### Finding the pressure that gives H2C3S2 (P2_1/c) a desired minimum direct gap

We ask at which pressure the minimum direct gap of H2C3S2 (P2_1/c) reaches 0.789 eV, within 0.020 eV, and answer this with rVV10 calculations in VASP. Runs are available at 0, 1.5, 3, 4.5 and 6 GPa and at no other settings.

The first run, at 0 GPa, gives 1.228 eV. Because the first run was already at a limit of the range and came out too high, the remaining choices all fall on one side. 3 GPa was next in line and produced 0.972 eV. A straight line through the last two runs reaches the target at about 5.1 GPa. The nearest available setting is 4.5 GPa, which gives 0.878 eV. Following a straight line through the two most recent runs, we expect the target around 5.9 GPa. At 6 GPa, the nearest available setting, we obtain 0.794 eV. This meets the target of 0.789 eV within the tolerance, which concludes the search.